# Searching over biaxial strain in the (0001) plane for a target strain normal to the plane in RbKSn2O3 (R-3m)

For RbKSn2O3 (R-3m), we look for the biaxial strain in the (0001) plane that gives a strain normal to the plane of -0.107 % (within 0.020 %). Calculations with PBEsol in VASP 6.6.1 will tell us. Our choice is limited to -1, -0.5, +0.5 and +1 %. Any other setting is outside what we can compute.

We start at -1 %. The result is 0.231 %.

So far the value is too high. Since a crystal that is stretched in a plane usually gets thinner across it, the search moves to -0.5 %. That run gives 0.095 %.

Draw a straight line through the last two runs. It reaches the target at about +0.24 %. The nearest available setting is +0.5 %. It gives -0.104 %.

That meets the tolerance. No further runs are needed.